This search looks for the pressure that gives ZrN (rock salt) a Drude plasma energy of 8.85 eV, with a tolerance of 0.01 eV. All runs use optB88-vdW in VASP. The available settings are limited to 0, 2.5, 5, 7.5 and 10 GPa.

At 0 GPa, the first result is 8.66 eV.

An end-of-range setting was used first. Its value was too low, and only one direction was left open. The next run, at 5 GPa, gave 8.79 eV.

A linear estimate points to roughly 7.3 GPa, so the next run is at the nearest setting, 7.5 GPa. It gives 8.84 eV.

The target is reached at 7.5 GPa, with 8.84 eV. In total, three runs were needed.

The runs described above are collected below in chronological order.

| pressure (GPa) | Drude plasma energy (eV) |
|---|---|
| 0 | 8.66 |
| 5 | 8.79 |
| 7.5 | 8.84 |